For AlBPN (P3m1), we search for the biaxial strain in the (0001) plane that gives a density of 2.870 g/cm³, within 0.006 g/cm³, using PET-MAD-S 1.6 as implemented in UPET. We compute this quantity only at 0, +0.8, +1.6 and +2.4 %.

The first run, at 0 %, gives 2.992 g/cm³. The value so far is too high. Since stretching a crystal usually lowers its density, the next run uses +0.8 %, which gives 2.952 g/cm³. Drawing a straight line through the two latest results places the target at about +2.44 %. At the nearest setting, +2.4 %, we find 2.874 g/cm³. The result meets the tolerance, and no further runs are needed.

The table below lists all runs described above in the order in which we performed them.

```
strain (%)  density (g/cm³)
0                     2.992
0.8                   2.952
2.4                   2.874
```